Among 12 crystals of space group R3, I looked for a formation energy of -2.0277 eV/atom to within 0.1000 eV/atom, calculating one candidate at a time with PW91 in SIESTA 5.4.2.

I started from the known mean atomic mass of each candidate:

```
candidate   mean atomic mass (u)
ScAlIn2O6                  39.76
Ta3Nb3AlPt                130.45
Li2TaNbO6                  38.37
V3AlO6                     27.58
In4Ni3Pt                  103.80
ScAlGa2O6                  30.74
NaLiTaNbO6                 39.98
Nb3AlPtW3                 131.54
V3GaO6                     31.85
Al4Ni3Pt                   59.89
Ga4Ni3Pt                   81.26
Li2TiWO6                   34.16
```

For crystals of space group R3, earlier results show a clear tendency: a higher mean atomic mass mostly comes with a higher formation energy. I let this guide the choice.

I began with V3AlO6 and got -2.1410 eV/atom. Falling short of the target, I turned to a crystal with a higher mean atomic mass, V3GaO6 at 31.85 u. It gives -1.9742 eV/atom. That value is what I was looking for, so the search ends with this crystal.